Question for this entry: which of the 9 crystals of space group Cmcm that contain silicon reaches a density of 3.657 g/cm³ (within 0.100 g/cm³)? Each candidate gets its own PET-MAD-S 1.6 calculation in UPET.

Known beforehand for all candidates: the mean atomic mass, as follows.

```
candidate	mean atomic mass (u)
Si	28.09
TiCo2Mo2Si3	55.24
SrSi6	36.59
ZrSi2	49.13
CaSi	34.08
SrSi	57.85
TiSi2	34.68
BaSi	82.71
BaSi6	43.69
```

Earlier results for crystals of space group Cmcm that contain silicon show that those with a higher mean atomic mass mostly have a higher density. I use this to choose the next candidate. First run: TiCo2Mo2Si3, with a density of 7.020 g/cm³. Too high. I moved to Si, whose mean atomic mass is lower (28.09 u), and got 2.139 g/cm³. Linear estimate: mean atomic mass about 36.53 u. Nearest remaining: SrSi6, 36.59 u. Result: 3.172 g/cm³. A straight line through the last two results puts the target at a mean atomic mass of about 40.58 u. Among those left, BaSi6 comes nearest (43.69 u), and it gives 3.631 g/cm³. That matches 3.657 g/cm³ within tolerance, so I have my crystal.